## Screening crystals of space group P3m1 for a target maximum zone-centre phonon frequency without LO shift

The target was a maximum zone-centre phonon frequency without LO shift of 453.3 cm⁻¹, within 40.0 cm⁻¹. The candidates were 15 crystals of space group P3m1. I calculated one at a time, with PET-MAD-S 1.6 in UPET.

Here is the mean nearest-neighbour distance of each candidate from earlier calculations.

\begin{tabular}{lr}
\hline
candidate & mean nearest-neighbour distance (Å) \\
\hline
SiGe11 & 2.4458 \\
Ga2InB3N6 & 1.6950 \\
Al2CuRh & 2.4898 \\
GaIn2B3Sb6 & 2.4267 \\
MgCdSe2 & 2.5983 \\
TaNb2P3 & 2.4276 \\
Zn3Pb3Te5Se & 2.7853 \\
Nb2VCN2 & 2.1737 \\
Ru2Mo2P3C & 2.3317 \\
Ti3VAl2N2 & 2.2323 \\
MgCdHgSe3 & 2.6219 \\
ZnAg2SnH8 & 1.6993 \\
MgZn5Pb2Te8 & 2.7243 \\
TiMo3CN3 & 2.1548 \\
CuAgRhIr & 2.6548 \\
\hline
\end{tabular}

Among crystals of space group P3m1, a larger mean nearest-neighbour distance mostly goes with a lower maximum zone-centre phonon frequency without LO shift. That guides the choice here. First up was MgZn5Pb2Te8. The result was 265.7 cm⁻¹. Too low. Next was MgCdSe2, with a smaller mean nearest-neighbour distance of 2.5983 Å. The result was 279.1 cm⁻¹. That falls short. A crystal with a smaller mean nearest-neighbour distance should help, so I ran Al2CuRh, whose mean nearest-neighbour distance is 2.4898 Å. It gave 379.1 cm⁻¹. The last two results, on a straight line, call for a mean nearest-neighbour distance near 2.4093 Å. Among the remaining crystals, GaIn2B3Sb6 is closest with 2.4267 Å. Its result was 559.9 cm⁻¹. The value was too high, so the next candidate needed a larger mean nearest-neighbour distance. SiGe11 has 2.4458 Å. Its result was 383.6 cm⁻¹. The result was below the target. So I went to a smaller mean nearest-neighbour distance and chose TaNb2P3 (2.4276 Å). That gave 456.2 cm⁻¹. That matches 453.3 cm⁻¹ within the tolerance. This is the one. It took six runs.